The question was which of 10 films with (010) faces had an ionisation energy of 6.1 eV, within 0.1 eV. We calculated the ionisation energy one candidate at a time, with PBE in GPAW.

We started from earlier results. The table gives the band gap for each candidate.

| candidate | crystal structure | film | band gap (eV) |
|---|---|---|---|
| Si4GeC3(010) | Cm | 8.1 Å | 0.54 |
| ZrSiN2O(010) | Cc | 5.7 Å | 2.42 |
| Ga3AlAs4(010) | Cm | 8.1 Å | 1.44 |
| Si4GeSn(010) | Imm2 | 8.1 Å, H-capped | 0.89 |
| Ba2LaTaO6(010) | C2/m | 9.2 Å | 2.05 |
| InTlI2(010) | – | 12 Å, Tl at the surface | 1.38 |
| Cs3ClO(010) | Pnma | 4.5 Å | 1.14 |
| AlGaIn2As4(010) | Cm | 10.5 Å | 0.88 |
| Sb2Te2Se(010) | Pm | 14.7 Å | 0.38 |
| Ba2TaBiO6(010) | C2/m | 12.2 Å | 2.54 |

The choice followed earlier results for films with (010) faces. In these, the ionisation energy was mostly higher where the band gap was larger.

1. The search began with Cs3ClO(010), which gave 2.2 eV.
2. Below the target. A crystal with a larger band gap was needed. We took ZrSiN2O(010) (2.42 eV), which gave 6.2 eV.

This crystal met the target of 6.1 eV. The search ended.